Controlling the volume per atom of Ge2Bi2Te5 (P-3m1) with the biaxial strain in the (0001) plane: a worked exercise

Problem: at which biaxial strain in the (0001) plane does the volume per atom of Ge2Bi2Te5 (P-3m1) reach 29.032 Å³, within 0.040 Å³? We answer this with calculations using LDA in CP2K 2026.2. Only the settings -2.4, -1.6, -0.8 and 0 % are available for the calculations.

A first calculation at −1.6 % yields 29.282 Å³. Physics helps here: stretching a crystal usually gives it more volume. The current value is too high. So we move to −2.4 %. Its result is 29.030 Å³.

That is close enough to 29.032 Å³. No further run is needed. If we interpolate between the runs, the exact value 29.032 Å³ lies at roughly −2.394 %.